We determine at what share of Al replaced by Ga the ionisation energy of AlTe (single layer) comes to 5.161 eV within a tolerance of 0.006 eV. The calculations are carried out with r2SCAN in VASP. Within the present set of calculations, the setting can take only the values 0, 25, 50, 75 and 100 %, and values in between are not accessible.

The search opens with a run at 100 %, which gives 5.183 eV. The extreme setting used in the first run produced a value that was too high, which leaves only one side of the range open. The run with 75 % follows and gives 5.179 eV. The last step went in the right direction but not far enough, so we continue further to 25 %, which gives 5.073 eV. With the target between the outcomes at 25 % and 75 %, the search moves to 50 %, a setting between the two, where the result is 5.165 eV. Since this falls inside the tolerance, the search ends, after four runs in total.